We have been determining, by calculation with r2SCAN in VASP 6.6.1, which strain along [001] under uniaxial stress gives Ga2Se3 (Cc) a transverse strain of 0.22 % to within 0.05 %. Only the settings -2, -1, +1 and +2 % were available for runs, and no values between them have been computed.

We began at +1 % and obtained -0.24 %. The value obtained so far was too low, and since a crystal that is stretched in one direction usually shrinks across it, the search moved to -2 %, which gave 0.51 %. A linear estimate from the latest two points places the target at roughly -0.8 %, and the run at the nearest setting, -1 %, returned 0.25 %. This lies within the tolerance, so the search ended here after three runs.